We look for the pressure that brings the maximum zone-centre phonon frequency without LO shift of ScAs (rock salt) to 284.05 cm⁻¹, with a tolerance of 3.00 cm⁻¹. Each run uses r2SCAN in VASP 6.6.1. You can run the calculation only at 0, 5, 10 and 15 GPa.

At 15 GPa, the first calculation yields 301.68 cm⁻¹. The first value is too high, and the setting behind it already lies at the edge of the range. The remaining candidates all lie on one side, and 10 GPa comes next. It yields 283.92 cm⁻¹. That meets the target within the tolerance. The search ends here, after two runs. If you interpolate between the runs, you get about 10.04 GPa for exactly 284.05 cm⁻¹.